The exercise asked at which biaxial strain in the (010) plane the mean nearest-neighbour distance of FeNi6Pt (Pmm2) reached 2.4514 Å, within 0.0020 Å. Calculations with EAM in LAMMPS were used to answer it. Only -1, 0, +1 and +2 % were open to calculation, so the answer had to be chosen from among these values.

We began at 0 % and obtained 2.4638 Å.

As the first value was too high and its trend unknown, a second run was made at +1 %, which gave 2.4516 Å.

This was within the tolerance of the target, and the search ended after two runs.